At which pressure does the mean nearest-neighbour distance of Ag (R-3m) reach 2.900 Å, within 0.004 Å? Calculations with MACE-MPA-0 in MACE answer this. Results can be obtained at 0, 2, 4 and 8 GPa only.

The search begins at 0 GPa, which gives 2.941 Å.

So far the value is too high. It is known that pressure usually brings the atoms closer together. This points to 4 GPa as the next setting. The result is 2.899 Å. This matches the target of 2.900 Å within the tolerance. The search stops here.